The task is to find the share of P replaced by Sb at which TaNbAs2P2 (Cm) has a density of 9.293 g/cm³, within 0.060 g/cm³. Calculations with PBEsol in VASP 6.6.1 provide the answer. You can run the calculation only at 0, 25, 50, 75 and 100 %.

Run one uses 25 % and returns 8.393 g/cm³. This lies too low. To learn which way the value moves, a second run at 0 % follows, giving 8.074 g/cm³. A straight line through the last two runs reaches the target at about 96 %. The nearest available setting is 100 %, which gives 9.270 g/cm³. The value is within the tolerance, and the search ends after three runs.